# A search over films with (110) faces for a chosen value of electron affinity

To find an electron affinity of 2.88 eV, within 0.20 eV, among 12 films with (110) faces, we calculate the electron affinity of single candidates in turn, with LDA in CP2K. The crystal structures used here had been relaxed beforehand with PBE. For each candidate, the table lists the band gap from earlier calculations.

| candidate | crystal structure | film | band gap (eV) |
|---|---|---|---|
| SnSiO4(110) | I4_1/amd | 9.3 Å | 1.5 |
| CsTlICl(110) | P4mm | 14.1 Å | 2.9 |
| InP(110) | – | 8 Å, P at the surface | 1.1 |
| Y2Si2O7(110) | C2/m | 16.3 Å | 4.1 |
| Na4H3F(110) | P4/mmm | 9.6 Å | 3.5 |
| CsRbGeF6(110) | F-43m | 9.5 Å | 5.6 |
| In2SbP(110) | – | 8 Å, Sb at the surface | 0.5 |
| Cs2HgO2(110) | I4/mmm | 9.6 Å | 1.9 |
| MgZnTe2(110) | Pmc2_1 | 7.8 Å | 2.0 |
| Sc2AlN3(110) | I4/mmm | 11.0 Å | 0.6 |
| LaOF(110) | half-Heusler | 10.2 Å | 3.9 |
| In2PN(110) | – | 8 Å, N at the surface | 0.2 |

Earlier results for films with (110) faces show that those with a larger band gap mostly have a smaller electron affinity. We use this to guide the choice.

First we calculate In2SbP(110) and find 3.91 eV. Since we are above the target, we choose a crystal with a larger band gap. SnSiO4(110), at 1.5 eV, gives 6.76 eV. The value for SnSiO4(110) lies further from the target, which the rule of thumb did not predict. So the band gap is not all that matters, and we go on. Since we are above the target, we choose a crystal with a larger band gap. CsRbGeF6(110), at 5.6 eV, gives 2.78 eV. That is close enough to the target of 2.88 eV, so this crystal is our answer.